Task: among 12 crystals that contain titanium, find one with a Young's modulus of 98 GPa, within 8 GPa. Each candidate is calculated in turn with SevenNet-0 in SevenNet.

Earlier calculations give the formation energy of each candidate. The table lists them.

| candidate | formation energy (eV/atom) |
|---|---|
| TiCrCo2Sb2 (R3m) | -0.32 |
| BaTiO3 (cubic perovskite) | -3.13 |
| TiNbO4 (P2_1/c) | -2.62 |
| HfTiMo2N4 (Pmm2) | -0.96 |
| HfTiC2 (R3m) | -0.26 |
| Mg2TiGeO6 (R3) | -2.52 |
| TiSn3Te8 (R-3m) | -0.33 |
| TiCrC (P3m1) | -0.45 |
| Ti2AlO5 (Cmcm) | -3.02 |
| HfTi2NbO8 (Cmm2) | -3.03 |
| Ti4CrFe2Cu (R3m) | -0.29 |
| TiReGe (P-62m) | -0.47 |

Among crystals that contain titanium, earlier results link formation energy and Young's modulus. A higher formation energy mostly means a lower Young's modulus. We pick candidates on that basis.

HfTi2NbO8 is calculated first. Its Young's modulus is 213 GPa. That is too high. So a crystal with a higher formation energy is next: TiReGe, with -0.47 eV/atom. It gives 104 GPa. So this is the crystal we wanted. It meets 98 GPa.